At which biaxial strain in the (010) plane does the density of TiNbVMoSi4 (Pmm2) reach 5.87 g/cm³, within 0.01 g/cm³? Calculations with PET-MAD-S 1.6 in UPET answer this question. Runs are restricted to -2.4, -1.2, +1.2 and +2.4 %, and no intermediate settings can be computed.

A first run at +2.4 % results in 5.59 g/cm³.
So far the value is too low. Since stretching a crystal usually lowers its density, the next setting lies on the side that corrects this, and +1.2 % gives 5.63 g/cm³.
Moving further in the same direction, to −1.2 %, yields 5.78 g/cm³.
From a linear estimate through the last two runs, the target lies at about −2.6 %. The closest setting, −2.4 %, gives 5.87 g/cm³.
This lies within the tolerance, and the search ends here.

Listed in the following table are all runs, in the order they were made.

| strain (%) | density (g/cm³) |
|---|---|
| 2.4 | 5.59 |
| 1.2 | 5.63 |
| −1.2 | 5.78 |
| −2.4 | 5.87 |